### Search over biaxial strain in the (110) plane for a chosen strain normal to the plane of Cs2SnPbBr6 (P4/mmm)

For Cs2SnPbBr6 (P4/mmm), the biaxial strain in the (110) plane is sought at which the strain normal to the plane comes to 1.53 % (within 0.20 %). Calculations with PBE in Quantum ESPRESSO 7.5 were used for this. Runs can only be performed at the following settings: -2.4, -1.2, +1.2 and +2.4 %.

Starting at -2.4 %, the result is 2.24 %.
The value so far is too high. Since a crystal that is stretched in a plane usually gets thinner across it, the next run uses -1.2 %, which gives 1.12 %.
No setting was found that meets the tolerance. The target of 1.53 % lies between the results for the neighbouring settings -2.4 % and -1.2 %, but neither result falls within tolerance. The closest is -1.2 %, with 1.12 %. A straight line between the two results reaches the target at about -1.6 %.